The mean nearest-neighbour distance of crystals that contain nitrogen: a targeted search

The aim is to find, among 12 crystals that contain nitrogen, a crystal whose mean nearest-neighbour distance is 1.9396 Å to within 0.0100 Å. Candidates were calculated one after another using PBEsol in VASP. The table below lists the mean atomic mass of each candidate, which is already known.

| candidate | structure | mean atomic mass (u) |
|---|---|---|
| ZrTi2N3 | Cmcm | 38.2 |
| In4B4AsP3N4 | P3m1 | 45.4 |
| Y5InN6 | C2/m | 53.6 |
| La2C2BrN4Cl | Pm | 47.3 |
| CrFeCo2N4 | Cm | 35.2 |
| GaIn5N6 | P-6m2 | 60.7 |
| AlGa4InN6 | Cm | 42.1 |
| VW7N8 | P3m1 | 90.6 |
| Nb7MoN8 | Pmmm | 53.6 |
| YAl2InN4 | P2/m | 39.2 |
| TaNb2VN4 | Pmm2 | 59.2 |
| AlGa5N6 | Cm | 38.3 |

Among crystals that contain nitrogen, a higher mean atomic mass has in earlier results mostly gone together with a larger mean nearest-neighbour distance, and the search makes use of this. The search begins with Nb7MoN8, which gives 2.1764 Å. To lower the result, a candidate with a lower mean atomic mass is needed. CrFeCo2N4, at 35.2 u, gives 1.7875 Å. Linear estimate from the last two results: a mean atomic mass of about 42.4 u. The closest remaining candidate is AlGa4InN6, at 42.1 u. It gives 1.9409 Å. The result falls within the tolerance, so this crystal is the one that was looked for, and the search ends after three runs.